## Screening crystals of three elements for a target formation energy

Using PBEsol in the unnamed code, we calculate the formation energy of 15 crystals of three elements one at a time until we find one at -0.649 eV/atom, within 0.100 eV/atom.

The following table lists the mean atomic mass of each candidate, known before the search.

| candidate | structure | mean atomic mass (u) |
|---|---|---|
| TaIr2Mo5 | P-4m2 | 130.6 |
| Cs2Ge2O3 | R-3m | 65.6 |
| HfSnO4 | Pnc2 | 60.2 |
| TiZn2Ge | P4/mmm | 62.8 |
| SnPb3Se4 | Pm-3m | 132.0 |
| TiNb2Ru3 | P4/mmm | 89.5 |
| ScInCu | P6_3/mmc | 74.4 |
| CuInS2 | P3m1 | 60.6 |
| PdRuGe | half-Heusler | 93.4 |
| Ag3Au3Sn2 | R-3m | 144.0 |
| PbSbO3 | cubic perovskite | 75.4 |
| Ge2N2O | Cmc2_1 | 37.9 |
| YTaO4 | Pmn2_1 | 55.6 |
| CuAgSn8 | C222 | 112.1 |
| Ca2Ti3O8 | C2/m | 27.1 |

Within crystals of three elements, earlier results link a higher mean atomic mass to a higher formation energy in most cases. This relation shapes the choice of candidates.

Our first calculation was for Ag3Au3Sn2. Its formation energy is -0.033 eV/atom.

That is too high, so the next candidate should have a lower mean atomic mass. We chose TaIr2Mo5, whose mean atomic mass is 130.6 u, and it gives -0.174 eV/atom.

From a linear estimate through the last two points, the target corresponds to a mean atomic mass near 85.5 u. The closest candidate left is TiNb2Ru3, at 89.5 u, which yields -0.374 eV/atom.

Drawing a straight line through the last two results, we expect the target at a mean atomic mass of roughly 33.0 u. Ge2N2O, with 37.9 u, is the nearest remaining candidate and gives -0.620 eV/atom.

This crystal meets the target within the tolerance, so no further candidates were needed after four runs.